A search was made for the strain along [100] under uniaxial stress at which the effective hole mass of Sc5GaIn2N8 (Cm) equals 0.805 mₑ to within 0.005 mₑ, using LAK as implemented in VASP 6.6.1. All calculations start from geometries that had been relaxed with PBEsol. Calculations are available only at -0.75, 0, +0.75 and +1.5 %, so the search is confined to these settings.

A first run at +0.75 % produces 0.788 mₑ. To learn how the value responds, a second run at +1.5 % follows the first, too low, result. It gives 0.773 mₑ. A straight line through the last two results reaches the target at about -0.10 %. The nearest available setting is 0 %, which gives 0.807 mₑ. This is close enough to the target of 0.805 mₑ, and the search ended after three runs.